Which of 12 films with (110) faces has an ionisation energy of 7.78 eV, within 0.20 eV? The ionisation energy is calculated with HSE06 in the unnamed code, one candidate at a time.

The table gives the band gap of the candidates, known from earlier calculations.

```
candidate	crystal structure	film	band gap (eV)
Bi2SeO6(110)	Ccce	8.0 Å	4.03
MgHgTe2(110)	I-42d	6.8 Å	2.24
Ba4P2O(110)	Cmce	6.5 Å	1.28
HfO2(110)	Pca2_1	3.6 Å	5.63
NiMoO4(110)	Cmcm	4.7 Å	3.30
CdSn4Se5(110)	I4/m	13.2 Å	0.94
MgSiO3(110)	Cmcm	7.7 Å	4.50
SrGeF6(110)	Fm-3m	14.9 Å	6.99
Mn2As2O7(110)	C2/m	15.7 Å	3.10
ScTaO4(110)	P2/c	7.3 Å	5.07
LaTaO4(110)	Cmc2_1	11.4 Å	5.60
LaNbO4(110)	C2/c	4.9 Å	5.77
```

For films with (110) faces, earlier results link a larger band gap to a higher ionisation energy in most cases. The choice of the next candidate follows this trend.

Starting with CdSn4Se5(110), the result is 4.49 eV. Since the value lies below the target, MgSiO3(110) is chosen next for its larger band gap of 4.50 eV. It yields 6.99 eV. A straight line through the two latest results gives about 5.62 eV for the band gap. The nearest candidate left, HfO2(110) at 5.63 eV, gives 7.37 eV. The last two results, joined by a straight line, call for a band gap near 6.85 eV. Among those left, SrGeF6(110) (6.99 eV) is closest. It gives 9.51 eV. By a linear estimate, the target lies at a band gap of about 5.89 eV. The next candidate is LaNbO4(110), nearest at 5.77 eV, with a result of 7.84 eV. This is the crystal that was looked for, and the search stops here.